### Sr2TaGaO6 (Fm-3m): the biaxial strain in the (110) plane that gives a chosen maximum zone-centre phonon frequency without LO shift

The maximum zone-centre phonon frequency without LO shift of Sr2TaGaO6 (Fm-3m) is to be brought to 844.1 cm⁻¹, within 2.0 cm⁻¹, by choosing the biaxial strain in the (110) plane. The calculations use VASP with PBEsol. Calculations can be done at 0, +1, +2 and +3 % and at no other setting.

A first calculation at 0 % yields 860.0 cm⁻¹. A value that is too high at the outermost setting leaves a single direction open. The search therefore continues with +2 % and obtains 829.0 cm⁻¹. A linear estimate from the last two runs puts the target at about +1.0 %. The nearest available setting, +1 %, gives 843.7 cm⁻¹. The result lies close enough to 844.1 cm⁻¹, so the search stops after three runs.